Finding the pressure that gives Sr2ZrTiO6 (P4/mmm) a chosen volume per atom

For Sr2ZrTiO6 (P4/mmm), the volume per atom should reach 13.40 Å³, within 0.02 Å³. The pressure needed is found with PBE in VASP. The choice is limited to 0, 1.5, 3 and 6 GPa, since runs are possible only there.

The search starts at 3 GPa, which gives 13.15 Å³. So far the result is too low, and pressure lowers the volume per atom. The search therefore continues with 0 GPa, giving 13.39 Å³. The result is within the tolerance, and no further run is needed.